Among 13 crystals of space group I4/mmm that contain nitrogen, we look for one whose density of states near the Fermi level equals 0.27 states/eV per atom within 0.02 states/eV per atom. VASP calculates the density of states near the Fermi level at the r2SCAN level for one candidate at a time.

For each candidate, the mean nearest-neighbour distance is known from earlier calculations and appears in the following table.

| candidate | mean nearest-neighbour distance (Å) |
|---|---|
| ZrNb2N3 | 2.190 |
| ZrV2N3 | 2.024 |
| Zr4CrC2N3 | 2.201 |
| Ti4CN2 | 2.082 |
| ZrW2N3 | 2.142 |
| ZrTa2N3 | 2.191 |
| HfV3N4 | 2.087 |
| ZrTi2CN2 | 2.118 |
| TiRu2CN2 | 2.074 |
| Hf2TiCN2 | 2.201 |
| HfMo3N4 | 2.169 |
| Zr2Hf2NbN5 | 2.235 |
| Hf4TiN5 | 2.202 |

Among crystals of space group I4/mmm that contain nitrogen, those with a larger mean nearest-neighbour distance mostly have a lower density of states near the Fermi level, according to earlier results. We use this to choose the next candidate.

The search begins with HfV3N4. Its density of states near the Fermi level comes out at 0.83 states/eV per atom. To bring the value down, we pick a crystal with a larger mean nearest-neighbour distance, Zr2Hf2NbN5 at 2.235 Å. It gives 0.29 states/eV per atom. This crystal satisfies the target of 0.27 states/eV per atom within the tolerance, and the search closes after two runs.